Which biaxial strain in the (111) plane yields the wanted strain normal to the plane in MnNi3 (Cu3Au type)

Which biaxial strain in the (111) plane gives MnNi3 (Cu3Au type) a strain normal to the plane of -0.3 %? A deviation of up to 0.1 % is accepted. The strain normal to the plane is calculated with MEAM in LAMMPS 22 Jul 2025. The available settings are -1, -0.5, +0.5 and +1 %. No others can be computed.

The first setting tried is +1 %. It yields -0.8 %.

The value so far is too low. Since a crystal that is stretched in a plane usually gets thinner across it, the next setting is +0.5 %. It gives -0.4 %.

This is within the tolerance. The search ends.